Screening crystals of four elements for a crystal with a given band gap

Among 15 crystals of four elements, we look for a band gap of 6.5 eV, within 0.2 eV, by computing one candidate at a time with G0W0@PBEsol in VASP 6.6.1. The geometries stem from an earlier relaxation at the PBEsol level. The following table gives the known mean atomic mass of each candidate.

| candidate | structure | mean atomic mass (u) |
|---|---|---|
| Li4YSbO6 | C2 | 27.87 |
| SrLiAlF6 | P312 | 26.17 |
| YSc2AlN4 | Pm | 32.73 |
| Cs2Ge2I3Br3 | Cm | 103.15 |
| Sc2BiClO4 | P4/mmm | 49.79 |
| Sc2TiSiO7 | Cm | 25.26 |
| InGaZnO4 | R3m | 44.85 |
| Hf2GeSnO8 | P2/m | 56.36 |
| ZrHfSn2O8 | P-4m2 | 52.93 |
| ScGa2InO6 | P-3m1 | 39.52 |
| AlInAsP | P3m1 | 61.92 |
| ZrTi2GeO8 | Cmm2 | 32.30 |
| Sc2SiGeO7 | Cm | 27.51 |
| AlGaIn2O6 | P-6m2 | 42.23 |
| Al2GaInSe6 | Pm | 71.23 |

The choice of candidates follows a trend seen in earlier results for crystals of four elements. In these, a higher mean atomic mass usually comes with a smaller band gap.

We start with AlGaIn2O6 and obtain a band gap of 3.5 eV. A lower mean atomic mass should raise the result, so we calculate Sc2TiSiO7, with 25.26 u, and find 6.5 eV. This crystal fulfils the criterion, which concludes the search.